Locating the number of layers that yields a desired minimum direct gap for AlCl3 (C2/m)

Using SIESTA 5.4.2 with PBE+D3(BJ), we search for the number of layers that brings the minimum direct gap of AlCl3 (C2/m) to 5.62 eV within 0.01 eV. Before the calculations, each crystal structure was relaxed with r2SCAN+D3(BJ). The accessible settings are restricted to 1, 2, 3 and 4 layers.

Starting from 2 layers, the calculation gives 5.46 eV. With the result below the target and only one point available, a run at 3 layers tests the direction. It returns 5.39 eV.

The last step went the wrong way, so 1 layer, on the other side, is next. It gives 5.63 eV. The result is close enough to the target of 5.62 eV, so no further runs are needed.